Here we search 14 crystals of space group Pm-3m for an elastic constant C11 of 200.2 GPa, allowing 10.0 GPa either way. Every calculation is a PBEsol run in VASP, made for one candidate before moving on.

Earlier calculations have provided the mean nearest-neighbour distance for every candidate. These are collected in the following table.

| candidate | mean nearest-neighbour distance (Å) |
|---|---|
| BaB6 | 1.940 |
| MgMn3C | 2.081 |
| Li3AuO | 2.115 |
| Ca3GeN | 2.578 |
| Ti4C3N | 2.135 |
| Ca3PN | 2.528 |
| Ca3SbN | 2.605 |
| MgNi3Si | 2.263 |
| CaB6 | 1.860 |
| Ca3AsN | 2.550 |
| Lu3GaN4 | 2.313 |
| Zn4TeSe3 | 2.691 |
| Y3CdN | 2.581 |
| Sc3BBi | 2.507 |

For crystals of space group Pm-3m, earlier results indicate that the elastic constant C11 is mostly lower where the mean nearest-neighbour distance is larger. We let this steer the search.

We begin with CaB6, and its elastic constant C11 is found to be 440.4 GPa. That is too high, so we turn to a crystal with a larger mean nearest-neighbour distance: Lu3GaN4, whose mean nearest-neighbour distance is 2.313 Å. It gives 383.5 GPa. The result is above the target. The next candidate should have a larger mean nearest-neighbour distance, and Zn4TeSe3, at 2.691 Å, gives 133.7 GPa. Drawing a straight line through the two most recent results, we expect the target near a mean nearest-neighbour distance of 2.590 Å. The closest remaining candidate is Y3CdN, at 2.581 Å, which yields 175.7 GPa. The straight line through the last pair of results reaches the target at a mean nearest-neighbour distance of about 2.517 Å. We therefore take Sc3BBi, whose mean nearest-neighbour distance is 2.507 Å, and find 195.1 GPa. This crystal is therefore the one we wanted, found after five runs.